## Crystals of space group R3m: search for a prescribed minimum direct gap

This section describes a search among 8 crystals of space group R3m for one whose minimum direct gap equals 1.89 eV, within 0.09 eV. Each candidate is calculated individually with HSE06 in the unnamed code. For all candidates, the volume per atom has already been calculated. The values are collected below.

```
candidate   volume per atom (Å³)
PbTiO3                      12.5
AlGaIn2N4                   13.1
ZnInAsTe                    28.8
AlGaIn2P4                   23.0
InHgPSe                     27.3
AlGaIn2As4                  25.6
ScAgSeS                     20.8
AlGaIn2Sb4                  32.0
```

Previous calculations on crystals of space group R3m show a tendency for the minimum direct gap to be smaller when the volume per atom is larger. This tendency informs the choice of the next candidate.

InHgPSe is taken as the first candidate. The calculated minimum direct gap is 0.59 eV.

The value lies below the target. The search therefore moves to ScAgSeS, whose volume per atom of 20.8 Å³ is smaller, and obtains 2.73 eV.

A straight line through the last two results places the target at a volume per atom of about 23.4 Å³. Of the remaining candidates, AlGaIn2P4 comes closest, at 23.0 Å³, and gives 1.79 eV.

After three runs, the workflow stops with no result in the required range. The selection rule, applied to the values computed so far, indicates a volume per atom between 20.8 Å³ and 23.0 Å³ for the wanted crystal. None of the candidates not yet computed lies in this range. The value closest to it is 1.79 eV, obtained for AlGaIn2P4.